**Finding a crystal with a chosen minimum direct gap among crystals that contain boron**

Calculations with PBE0@PBE in GPAW are used to find, among 8 crystals that contain boron, one whose minimum direct gap is 11.37 eV within 0.10 eV. Candidates are taken one at a time. All crystal structures were relaxed beforehand with rev-vdW-DF2.

The mean atomic mass of each candidate is already known and is listed below.

| candidate | structure | mean atomic mass (u) |
|---|---|---|
| BN | zinc blende | 12.4 |
| BN | P6_3/mmc | 12.4 |
| YAl3B2N6 | Cm | 23.0 |
| InB2N3 | Amm2 | 29.7 |
| B2PN | P-6m2 | 16.7 |
| AlB2N3 | Fmm2 | 15.1 |
| Al3GaB2N6 | Cm | 21.4 |
| B6AsN5 | R32 | 17.5 |

Earlier results for crystals that contain boron show that those with a higher mean atomic mass mostly have a smaller minimum direct gap. This trend, which holds for crystals that contain boron, guides the choice of candidates. For InB2N3, the first candidate, the minimum direct gap comes out at 2.17 eV. Too low, so the search moves to a lower mean atomic mass. BN (zinc blende), at 12.4 u, yields 11.30 eV. The search therefore ends here, after two runs, with this crystal as the answer.